Aim: find the share of S replaced by Se at which K2S3 (Cmc2_1) has a lattice parameter c of 7.513 Å (tolerance 0.010 Å). Method: r2SCAN+D3(BJ), run in the unnamed code. Calculations are limited to the settings 0, 33.3, 50, 83.3 and 100 %.

First run at 100 %: 7.557 Å. An end setting was used first and its value is too high. Only one side is left to search, and 50 % comes next, with 7.403 Å.

A straight line through the last two runs reaches the target at about 86 %. Nearest available setting is 83.3 %, which gives 7.507 Å. This is close enough to 7.513 Å, so the search ends here, after three runs.